## A target mean nearest-neighbour distance among crystals of space group P2/m

The goal is to find, among 10 crystals of space group P2/m, one with a mean nearest-neighbour distance of 2.66 Å to within 0.03 Å. We compute the mean nearest-neighbour distance candidate by candidate, using PBEsol in VASP 6.6.1. Here is the mean atomic mass of each candidate, which is already known:

```
candidate   mean atomic mass (u)
TaSbSe5                     99.7
Ta3Nb                      158.9
Hf5NbN6                     89.1
Al6Cu2Rh                    43.5
RbLaMg4As4                  62.1
FeSeS                       55.6
ZrHfNb2N4                   63.9
ZrHfTiRuN4                  59.3
ZnAu7                      180.5
TiNb3O8                     37.9
```

Going by earlier results for crystals of space group P2/m, those whose mean atomic mass is higher mostly have a mean nearest-neighbour distance that is larger. That steers the next pick.

Starting with Hf5NbN6, we get a mean nearest-neighbour distance of 2.22 Å. The result lies below the target. The next candidate therefore has a higher mean atomic mass, namely Ta3Nb at 158.9 u, and gives 2.83 Å. That is too high, so a crystal with a lower mean atomic mass comes next: TaSbSe5, with a mean atomic mass of 99.7 u. It gives 2.56 Å. Between 99.7 u and 158.9 u: that's the mean atomic mass the wanted crystal should have, judging by the results and the rule we followed. Unfortunately, none of the untried candidates has a mean atomic mass in that interval, so there's nothing left to pick. Of the three runs we made, the one that got nearest was for TaSbSe5, at 2.56 Å.